Finding the strain along [0001] under uniaxial stress at which Sb (R-3m) has the transverse strain we want

Which strain along [0001] under uniaxial stress brings the transverse strain of Sb (R-3m) to -0.488 %? We accept anything within 0.050 %. To find out, we run PBEsol in VASP. There are runs at -2.4, -1.2, +1.2 and +2.4 %. Those are the only settings we can use.

The first run is at -2.4 %. It gives 0.562 %. The value came out too high. What we know is that a crystal that is stretched in one direction usually shrinks across it. So -1.2 % is the sensible next step. It gives 0.271 %. A linear estimate from the last two points puts the target near +1.9 %. We run at +2.4 %, the closest available setting. That gives -0.491 %. That is close enough to the target. The search took three runs.

This table puts every run from the text in one place. It keeps the order in which they ran.

```
strain (%)  transverse strain (%)
-2.4                        0.562
-1.2                        0.271
2.4                        -0.491
```